Screening crystals that contain tin for a target minimum direct gap

Which of 11 crystals that contain tin has a minimum direct gap of 1.5 eV, to within 0.1 eV? Each candidate is calculated in turn with PBE+D3(BJ) in Quantum ESPRESSO. Previously calculated values of the formation energy are as follows for each candidate.

```
candidate	structure	formation energy (eV/atom)
GeSnP2	R3m	0.08
GeSnSe2S2	Pm	-0.32
SnS2	I-42d	-0.42
GeSnBi4Te8	Cm	-0.21
ZnSnO2	P4/nmm	-1.19
Sn3Se4S2	R3	-0.41
ZnSn3O4	Amm2	-1.22
Sn2Se3S	Pm	-0.40
Sn2BrN	Pmn2_1	-0.27
Ba2SnPbH8	P4mm	-0.18
SnO	Pmn2_1	-1.22
```

Earlier results for crystals that contain tin show that those with a higher formation energy mostly have a smaller minimum direct gap, which guides the choice of candidate.

The first candidate is SnO, with a minimum direct gap of 1.9 eV. This is too high, so a crystal with a higher formation energy is tried next: ZnSnO2, whose formation energy is -1.19 eV/atom. It gives 1.5 eV. This crystal is therefore the one that was looked for, and no further candidates need checking.